### Finding the biaxial strain in the (10-10) plane that sets the strain normal to the plane of Re (hcp)

For Re (hcp), we search for the biaxial strain in the (10-10) plane that gives a strain normal to the plane of 1.392 % within 0.200 %. The runs use PBEsol in the unnamed plane-wave code. Calculations are available only at -3, -1.5, +1.5 and +3 %.

A first run at +1.5 % yields -1.115 %.
The value so far is too low. Since a crystal that is stretched in a plane usually gets thinner across it, the next run uses -3 %. It gives 2.681 %.
A straight line through the last two runs reaches the target at about -1.5 %. The nearest available setting is -1.5 %. It gives 1.279 %.
The target is reached within the tolerance. In total, three runs were made.